The minimum direct gap of ScGaSi2O7 (C2) and the pressure needed to reach a given value

Using PBEsol in ABINIT 10.8.3, we search for the pressure at which the minimum direct gap of ScGaSi2O7 (C2) equals 4.631 eV to within 0.020 eV. The calculations, however, can be carried out only at 0, 5, 10 and 15 GPa, so any answer has to come from among these settings.

The search opens with a run at 0 GPa, which gives 4.176 eV.

The first run was made at one end of the range of settings, and its value came out too low. Only settings on one side of it are left to try, so we turn next to 10 GPa, which gives 4.519 eV.

A straight line through the last two runs reaches the target at about 13.3 GPa. The nearest available setting is 15 GPa, which gives 4.635 eV.

This meets the target of 4.631 eV within the tolerance, which brings the search to an end.

All of the runs described above appear in the table below, which keeps them in the order in which they were made.

| pressure (GPa) | minimum direct gap (eV) |
|---|---|
| 0 | 4.176 |
| 10 | 4.519 |
| 15 | 4.635 |